**Share of Li replaced by Na and the transverse speed of sound of LiLuRhSb (F-43m): locating a target value**

The task is to find the share of Li replaced by Na at which LiLuRhSb (F-43m) has a transverse speed of sound of 2.37 km/s. A deviation of 0.01 km/s is allowed. Each run is a calculation with PBEsol, done in the unnamed plane-wave code. Only the following settings can be computed: 0, 33.3, 66.7 and 100 %.

First, a run at 0 %. This gives 2.43 km/s.

The first run used a setting at one end of the range, and its value is too high. Only settings on one side remain. The next run uses 66.7 %. It gives 2.28 km/s.

A straight line through the last two runs reaches the target at about 27 %. The nearest setting available is 33.3 %. It gives 2.36 km/s.

The result lies within the tolerance. We are done after three runs.